The aim is to find, among 12 crystals of space group P3m1 that contain phosphorus, a crystal with a transverse speed of sound of 2.8 km/s within 0.1 km/s. Candidates are calculated one after another with PET-OMAD-S in UPET 0.3.1.

The known values of the mean atomic mass for all candidates are as follows.

```
candidate	mean atomic mass (u)
Al2InP3	43.62
B3P2N	18.06
Ga3InB2P6	44.29
Al2Ga4As3P3	54.21
Ga2In4As3P3	76.37
Ga3SbPN	62.65
In6Sb2AsP3	91.69
In6AsPN4	70.90
In3AsPN	77.39
Ga3InAsP3	61.48
In3As2P	87.55
Ga3SbAsP	72.80
```

Earlier results for crystals of space group P3m1 that contain phosphorus show that those with a higher mean atomic mass mostly have a lower transverse speed of sound. This guides the choice of candidates.

Calculating In6AsPN4 first gives a transverse speed of sound of 2.3 km/s. The result lies below the target. The next candidate therefore has a lower mean atomic mass: Ga3SbPN, at 62.65 u, which gives 2.2 km/s. Against expectation, Ga3SbPN gives a value further from the target, so the mean atomic mass is only part of the picture. The search continues. Since the value is too low, we turn to Al2Ga4As3P3, with a lower mean atomic mass of 54.21 u. The result is 3.1 km/s. Next comes Ga3InAsP3, whose mean atomic mass of 61.48 u is closest to the linear estimate of 57.02 u. Its result is 2.8 km/s. With this result, the search has found its crystal after four runs.